Screening crystals of space group P-6m2 by density

Task: which of 12 crystals of space group P-6m2 has a density of 9.4 g/cm³, within 0.4 g/cm³? We calculate the density with PET-OMat-S in UPET, one candidate at a time. The mean atomic mass of each candidate is already known. It is listed below.

```json
[
  {"candidate": "AlInCo2Cu2", "mean atomic mass (u)": 64.46},
  {"candidate": "InAu4Ge", "mean atomic mass (u)": 162.55},
  {"candidate": "ZrHfAl3C4", "mean atomic mass (u)": 44.30},
  {"candidate": "KSnAsCl2", "mean atomic mass (u)": 60.73},
  {"candidate": "AlInCu2Pt2", "mean atomic mass (u)": 109.84},
  {"candidate": "GaIr2Pb", "mean atomic mass (u)": 165.34},
  {"candidate": "TiWC2", "mean atomic mass (u)": 63.93},
  {"candidate": "Ca2SeS", "mean atomic mass (u)": 47.80},
  {"candidate": "Ti4AlCdC2", "mean atomic mass (u)": 44.36},
  {"candidate": "Ag2SiPbO4", "mean atomic mass (u)": 64.38},
  {"candidate": "NbMoN2", "mean atomic mass (u)": 54.22},
  {"candidate": "TiIn2CoN4", "mean atomic mass (u)": 49.06}
]
```

Earlier results for crystals of space group P-6m2 show a pattern. Those with a higher mean atomic mass mostly have a higher density. This guides our choice.

The first candidate is TiIn2CoN4. The calculation gives 6.1 g/cm³. Too low. We move to a higher mean atomic mass and choose AlInCo2Cu2, whose mean atomic mass is 64.46 u. The result is 7.9 g/cm³. This is too low. So we pick a crystal with a higher mean atomic mass: AlInCu2Pt2, with 109.84 u. It gives 12.2 g/cm³. We made three runs toward the target of 9.4 g/cm³. None of them found the wanted crystal. By the search rule and these results, its mean atomic mass should be between 64.46 u and 109.84 u. There is no untried candidate in this range. The closest was AlInCo2Cu2, with 7.9 g/cm³.